### Finding the biaxial strain in the (001) plane that gives Na2MoO4 (spinel) the wanted birefringence

Using the unnamed code with PBEsol, I searched for the biaxial strain in the (001) plane at which the birefringence of Na2MoO4 (spinel) comes to -0.004, within 0.001. Calculations were possible at -1, 0, +1 and +2 %, and at no other settings.

The first calculation, at 0 %, gives 0.000. Above target. To see which way to go, the next run is at -1 %, with 0.007. Drawing a straight line through the last two results puts the target near +0.6 %. I ran the nearest setting, +1 %, and got -0.006. Between 0 % and +1 % there is no other setting, and the target of -0.004 sits between their results. Neither is within the tolerance. The nearer one is +1 %, giving -0.006. Drawing a straight line between the two gives about +0.7 % for the target.